## Finding the share of N replaced by C that sets the maximum atomic spin moment of Mn3CuN (Pm-3m)

At which share of N replaced by C does the maximum atomic spin moment of Mn3CuN (Pm-3m) reach 1.833 μB, within 0.070 μB? We answer this with AM05 calculations in VASP 6.6.1. The structures were relaxed beforehand with PBEsol. The search is limited to 0, 33.3, 66.7 and 100 %. Runs at other settings are not possible.

At 0 %, the first run gives 1.674 μB. After a first run at the end of the range that came out too low, only one direction is left. 33.3 % gives 2.000 μB. Neighbouring settings 0 % and 33.3 % bracket the target of 1.833 μB. Neither result is close enough. The nearer one is 0 %, with 1.674 μB. A straight line between them meets the target at about 16 %.